### What share of Ga replaced by In gives Ga5As3P2 (Imm2) the lattice parameter a we want?

At which share of Ga replaced by In does the lattice parameter a of Ga5As3P2 (Imm2) reach 4.01 Å, give or take 0.02 Å? Calculations with PBE+D3(BJ) in CP2K can answer that. Only 0, 40, 60, 80 and 100 % are available as settings for the runs.

The search opens at 60 %, with a result of 4.13 Å.

That is too high, and a single run does not show which way to go, so the next run is at 100 %. It gives 4.28 Å.

Drawing a straight line through the last two results puts the target near 28 %. We take 40 %, the closest setting on offer, and get 4.08 Å.

On a straight line through the last two points, the target sits at about 19 %. The closest setting available is 0 %, with a result of 3.96 Å.

No setting hits the target. The target of 4.01 Å lies between the results for 0 % and 40 %, two neighbouring settings, yet neither comes within the tolerance. The closest is 0 %, at 3.96 Å. A straight line between the two results would reach the target at about 17 %.